Which biaxial strain in the (001) plane gives Nb3Au2 (I4/mmm) a volume per atom of 17.43 Å³? We accept results within 0.02 Å³. The calculations use Quantum ESPRESSO 7.5 with PBEsol. The available settings are -1, -0.5, 0, +0.5 and +1 %. Runs at any other setting are not possible.

We start at -0.5 %. The result is 17.16 Å³.

So far the result is too low. Because stretching a crystal usually gives it more volume, the next setting is +0.5 %. It gives 17.34 Å³.

The linear estimate from the last two runs is about +1.00 %. The closest setting we can use is +1 %. There the result is 17.44 Å³.

It is within the tolerance. So three runs were enough to reach the target.